We want to find, among 12 crystals of space group I-42m, one whose mean nearest-neighbour distance is 2.380 Å to within 0.030 Å. Each candidate is calculated in turn with r2SCAN in VASP 6.6.1.

We already know the mean atomic mass of every candidate, as the table below shows.

```
candidate,mean atomic mass (u)
MnCu2GeTe4,95.63
Si7Pb,50.47
SrAl2SnO6,35.63
Li3PO4,14.47
InCd2CuS4,66.43
Zn2GeSnAs4,77.72
ZnIn2SnSb4,112.60
KScHf2O6,53.70
ZnCu2PbS4,65.99
Na2SrPbS4,58.63
BaAl2SnO6,40.60
CdCu2I4,106.73
```

In earlier results for crystals of space group I-42m, the mean atomic mass and the mean nearest-neighbour distance mostly rise together, those with a higher mean atomic mass having a larger mean nearest-neighbour distance. We follow this trend in choosing. For CdCu2I4, the first candidate, the result is 2.649 Å. The result is too high. Following the rule of thumb, we pick Zn2GeSnAs4, which has a lower mean atomic mass of 77.72 u, and obtain 2.470 Å. From a linear estimate based on the last two candidates, a mean atomic mass of about 63.13 u should meet the target. The nearest remaining crystal is ZnCu2PbS4, with 65.99 u, and its result is 2.339 Å. Joining the two most recent results by a straight line, the target should lie at a mean atomic mass of roughly 69.66 u. We therefore try InCd2CuS4 (66.43 u) and obtain 2.399 Å. The result agrees with 2.380 Å within the tolerance, so this is the crystal that was sought.